Using PBE+U in VASP, I searched 11 crystals of three elements for a formation energy of −2.33 eV/atom, within 0.09 eV/atom, one calculation at a time.

Each candidate's mean atomic mass was available before the search:

<table>
<tr><th>candidate</th><th>structure</th><th>mean atomic mass (u)</th></tr>
<tr><td>GdAl2Cu</td><td>R-3m</td><td>69</td></tr>
<tr><td>Tl14Fe2O9</td><td>P3</td><td>125</td></tr>
<tr><td>Ni2Se3O8</td><td>C2/c</td><td>37</td></tr>
<tr><td>RbFe2F7</td><td>Cmmm</td><td>33</td></tr>
<tr><td>SrV4O7</td><td>C2/c</td><td>34</td></tr>
<tr><td>Sr2Ni2O5</td><td>Pbam</td><td>41</td></tr>
<tr><td>Gd2Zn3Au6</td><td>R-3c</td><td>154</td></tr>
<tr><td>Eu2Cu3P4</td><td>Ibam</td><td>69</td></tr>
<tr><td>EuCo6Si6</td><td>Immm</td><td>52</td></tr>
<tr><td>FePO4</td><td>P2_1/c</td><td>25</td></tr>
<tr><td>LiVF5</td><td>C2/c</td><td>22</td></tr>
</table>

Earlier results offer a useful hint for crystals of three elements. Those with a higher mean atomic mass mostly also have a higher formation energy, so I chose with that in mind.

First up is Tl14Fe2O9, with a formation energy of −0.83 eV/atom. The value is too high, so the next candidate has a lower mean atomic mass: GdAl2Cu, at 69 u, giving −0.44 eV/atom. With GdAl2Cu, the value went the wrong way despite the rule of thumb. Clearly the mean atomic mass is not the whole story, and the search continues. Since the value is too high, I chose LiVF5, with a mean atomic mass of 22 u, which is lower. The result is −3.12 eV/atom. A straight line through the last two results puts the target at a mean atomic mass of about 36 u. Of the remaining candidates, Ni2Se3O8 comes nearest (37 u), and it gives −1.27 eV/atom. The linear estimate from the last two results is a mean atomic mass of about 28 u. FePO4, with 25 u, is nearest among those left and gives −2.34 eV/atom. This crystal fits the target of −2.33 eV/atom, and I stopped there after five runs.